# Tuning the minimum direct gap of AlGaSbAs (R3m) by varying the strain along [0001] under uniaxial stress

For AlGaSbAs (R3m), the strain along [0001] under uniaxial stress was varied to bring the minimum direct gap to 0.303 eV, within 0.004 eV. Each run was a PBEsol calculation in VASP. The only settings at which runs could be carried out were 0, +0.5, +1 and +1.5 %.

The first setting tried was 0 %, and the result was 0.383 eV.

With the first result too high at the outermost setting, only one direction was left to search. I then ran +1 %, and it gave 0.333 eV.

A linear estimate from the last two runs put the target at about +1.60 %. The closest setting available was +1.5 %, and the run there gave 0.302 eV.

This result was close enough to the target of 0.303 eV, and the search was stopped after three runs.